For MgMnGe (P4/nmm), the thickness of a film with (100) faces is to be found at which the work function equals 4.303 eV to within 0.010 eV. The question is answered by calculations with PBEsol, using VASP. No settings other than 3.8, 5.7, 7.7 and 9.6 Å were considered in the calculations.

The value obtained in the first run, at 5.7 Å, is 4.117 eV. The result lies below the target. To find the direction, a second run is performed at 3.8 Å, which yields 4.113 eV.

The search is turned to the other side, to 7.7 Å, because the last step went the wrong way. The result is 4.271 eV. The last step did not go far enough, although in the right direction. The next run is made at 9.6 Å, yielding 4.307 eV. This value lies within the tolerance, so the search was concluded after four runs.